**A wanted mean nearest-neighbour distance for GeSnO4 (Cmmm), reached by changing the biaxial strain in the (010) plane**

The mean nearest-neighbour distance of GeSnO4 (Cmmm) should reach 1.9264 Å within 0.0050 Å. The biaxial strain in the (010) plane is varied to find the point. Method: PBE, program: VASP. The available settings are -3, -1.5, 0, +1.5 and +3 %. No others can be run.

Run 1, at 0 %: 1.9515 Å. The result is too high. From physics, stretching a crystal usually moves its atoms apart. That points to -3 % as the next setting. -3 % gives 1.9008 Å. The last two points on a straight line give about -1.5 % for the target. The run goes to -1.5 %, the nearest option, and gives 1.9260 Å. The value is within the tolerance. The target was 1.9264 Å. Runs made: three runs.